### Determination of the share of Se replaced by S at which Sn3PbSe4 (Pm-3m) reaches a target longitudinal speed of sound

The question is at which share of Se replaced by S the longitudinal speed of sound of Sn3PbSe4 (Pm-3m) equals 3.79 km/s, to within 0.02 km/s. It is answered by PBEsol calculations carried out in the unnamed plane-wave code. Runs are available only at the following settings: 0, 25, 50, 75 and 100 %.

Run 1, at 25 %: 3.87 km/s. The value is too high, and the direction of change is not yet known. A second run at 50 % gives 3.97 km/s. A straight line through the two most recent results crosses the target at approximately 5 %. Calculated at 0 %: 3.78 km/s. This meets the target: at 0 % the value is 3.78 km/s. The search used three runs.